We want to find the biaxial strain in the (0001) plane at which Ti6AlSiC4 (P-6m2) has a volume per atom of 12.519 Å³, give or take 0.030 Å³. The runs use r2SCAN in the unnamed plane-wave code. The set of settings that can be run is fixed to 0, +1, +2 and +3 %.

We start at +2 % and get 12.695 Å³.

The current result is too high. It is known that stretching a crystal usually gives it more volume, so the search continues with 0 %. This gives 12.331 Å³.

From the last two runs, a linear estimate lands at about +1.0 %. The closest setting we have is +1 %. There the value is 12.510 Å³.

This is within the tolerance of the target, so the search stops here.